Using PBE in GPAW, we looked for the biaxial strain in the (001) plane at which the volume per atom of AlGa3P2N2 (Cmm2) comes to 16.550 Å³, allowing a deviation of 0.030 Å³. The available runs are restricted to 0, +1.2, +2.4 and +3.6 %, and intermediate settings were not computed.

Starting at +1.2 %, we obtain 16.207 Å³.

Given that stretching a crystal usually gives it more volume, a value that is too low points toward +3.6 %, and the run there gave 16.531 Å³.

The target is reached at +3.6 %, with a value of 16.531 Å³, after two runs.